For LiAlO2 (P4_12_12), the thickness of a film with (001) faces giving a minimum direct gap of 5.41 eV within 0.03 eV is sought by calculation (HSE06, VASP). Geometries come from an earlier relaxation with PBEsol. Only the following settings are open for runs: 4.7, 7.8, 11 and 14.1 Å.

The first calculation, at 11 Å, yields 5.50 eV. With the value too high and only one run so far, the next run is at 4.7 Å. It gives 5.03 eV. Target bracketed by 4.7 Å and 11 Å. Run at 7.8 Å gives 5.40 eV. That meets the target 5.41 eV within tolerance. Search stopped after three runs.